The question is at which biaxial strain in the (100) plane the density of Zr2HfTiO8 (I-42m) reaches 6.68 g/cm³, within 0.01 g/cm³. I answer it with PBEsol calculations in VASP. I can run the calculations only at the following settings: 0, +1, +2 and +3 %.

Run 1 is at 0 %. It gives 6.86 g/cm³. The result so far is too high. Since stretching a crystal usually lowers its density, I move to +2 %, which gives 6.68 g/cm³. With this the target is met, and I close the search after two runs.